The aim of this part was to find the biaxial strain in the (001) plane at which the in-plane stress of InP (zinc blende) reached −1.13 GPa, within 0.20 GPa. To answer this, calculations were run with GFN1-xTB in tblite 0.8.0. Runs were possible only at the settings -3, -1.5, +1.5 and +3 %, so the calculations were limited to these values.

The first setting tried was +1.5 %, and the result was 1.13 GPa. At this point the value was too high. From physics, more stretching needs more tensile stress. Following this, −1.5 % was run next and gave −1.20 GPa. This was within the tolerance of the target, so the search ended. By interpolating between the runs, I estimated that exactly −1.13 GPa would be reached at about −1.41 %.